Effective hole mass as a criterion for choosing among crystals that contain tin

Calculations with GLLB-SC in GPAW are made, one candidate after another, to find which of 16 crystals that contain tin reaches an effective hole mass of 1.358 mₑ within 0.100 mₑ. All structures used here were first relaxed with r2SCAN. Previous calculations have established the minimum direct gap of all candidates. The values are collected in the table that follows.

```
candidate      structure  minimum direct gap (eV)
ZrSnSe4              I-4                     2.17
Si2SnC3           P6_3mc                     3.35
Si5Sn               P3m1                     0.82
Zn5SnTe6            P3m1                     1.54
Ti2SnPbO6           P4mm                     3.02
SnPbBr2F2           P4mm                     4.03
Ca2ZrSnS6         P2_1/c                     1.72
SnSiO4            P2_1/c                     4.48
Hf2SnPbO6           Amm2                     4.22
Zn2GeSnO6             R3                     3.92
Si2GeSnO8             P3                     6.72
Zn2SiSnO6             R3                     4.22
SnS2               I-42d                     3.58
Ge4SnTe5              Cm                     0.82
GeSnN2              Ima2                     2.08
Ge2Sn6Te2Se5S         Pm                     1.45
```

The selection is guided by a trend found earlier for crystals that contain tin: those with a larger minimum direct gap tend to have a larger effective hole mass.

Starting with Hf2SnPbO6, one obtains an effective hole mass of 0.715 mₑ. Since the value is too low, SnSiO4 is calculated next, its minimum direct gap (4.48 eV) being larger. The result is 1.418 mₑ. This crystal is the one sought, and the search concludes after two runs.